Finding the biaxial strain in the (001) plane that gives WMo3C4 (Pmm2) the wanted mean nearest-neighbour distance

Using r2SCAN in VASP 6.6.1, we looked for the biaxial strain in the (001) plane at which the mean nearest-neighbour distance of WMo3C4 (Pmm2) comes to 2.200 Å, allowing a deviation of 0.001 Å. The available runs are restricted to 0, +0.8, +1.6 and +2.4 %, and intermediate settings were not computed.

The search began at +1.6 %, where the value is 2.206 Å. The value so far is too high, and since stretching a crystal usually moves its atoms apart, the next run moved to +0.8 %, which gave 2.201 Å. This is within the tolerance, which ends the search after two runs.